### Search over strain along [0001] under uniaxial stress for a given transverse strain of CdSnPb2Se4 (R3m)

The aim is to find the strain along [0001] under uniaxial stress at which the transverse strain of CdSnPb2Se4 (R3m) reaches 0.612 %, within 0.060 %. This is determined from MACE-MPA-0 calculations in MACE. Only the following settings can be computed: -1.6, -0.8, +0.8 and +1.6 %.

Starting at +0.8 %, the result is −0.286 %. The value so far is too low. Since a crystal that is stretched in one direction usually shrinks across it, the next setting is −1.6 %, which gives 0.589 %. This meets the target within the tolerance. The search ends after two runs.